The biaxial strain in the (100) plane at which the density of states near the Fermi level of FeB (Pnma) reaches 0.76 states/eV per atom, within 0.01 states/eV per atom, is sought by calculations with PBE in VASP. No settings other than -2.4, -1.2, 0, +1.2 and +2.4 % can be used for runs.

The search is started at 0 %, where 0.80 states/eV per atom is obtained.

A second run at -1.2 % is needed, because the first value is too high and one run gives no direction. It yields 0.76 states/eV per atom. With this, 0.76 states/eV per atom is reached within the tolerance, and no further setting is tried.